This exercise finds the biaxial strain in the (100) plane giving ZnCdBi4O12 (Pm) a mean nearest-neighbour distance of 2.1239 Å, within 0.0010 Å. All runs are PET-OMat-S+D3(BJ) calculations in UPET 0.3.1. The calculations can be set up for the following settings and no others: -1.6, -0.8, 0, +0.8 and +1.6 %.

We start at −1.6 % and obtain 2.1149 Å. So far the result is too low. We know that stretching a crystal usually moves its atoms apart. This points to −0.8 % as the next setting, which gives 2.1235 Å. The deviation from the target of 2.1239 Å is within the tolerance, so no further runs are needed.